# Search over biaxial strain in the (11-20) plane for a given band gap of Zn3CdSe2S2 (R3m)

The aim is to find the biaxial strain in the (11-20) plane at which the band gap of Zn3CdSe2S2 (R3m) reaches 2.06 eV, to within 0.02 eV. This is answered with HSE06 calculations in VASP. The geometries used here are not relaxed with the same method as the properties. They come from an earlier relaxation with r2SCAN. The set of permitted settings is limited to -1.2, 0, +1.2 and +2.4 %, and any run must use one of these.

At +1.2 %, the starting point, the result is 2.24 eV. That is too high, but which way to go is not yet known from one run. A trial at 0 % gives 2.39 eV.

Fitting a straight line to the last two results puts the target at roughly +2.6 %. The closest setting that can be used is +2.4 %, and it gives 2.07 eV. That lies within tolerance of the target of 2.06 eV, and the search stops after three runs.